The aim is to find the pressure at which GaIn2As2P (Immm) has a lattice parameter c of 11.7979 Å, within 0.0100 Å. The runs use PET-OMat-S in UPET. The possible settings are 0, 1, 2 and 4 GPa. Values between them were not calculated.

A first calculation at 0 GPa yields 11.8793 Å.

The last result was too high. In general, pressure usually shortens the lattice parameters. This led to 2 GPa as the next setting, with a result of 11.7660 Å.

A straight line through the last two runs reaches the target at about 1.4 GPa. The nearest available setting is 1 GPa. It gives 11.8170 Å.

The search ended without a suitable setting. The settings 1 GPa and 2 GPa are neighbours, and the target lies between their results. Neither result is within the tolerance. The closest is 1 GPa, with 11.8170 Å. Linear interpolation places the target of 11.7979 Å at about 1.4 GPa.

All runs are given in the following table. They appear in the order in which they were made.

| pressure (GPa) | c (Å) |
|---|---|
| 0 | 11.8793 |
| 2 | 11.7660 |
| 1 | 11.8170 |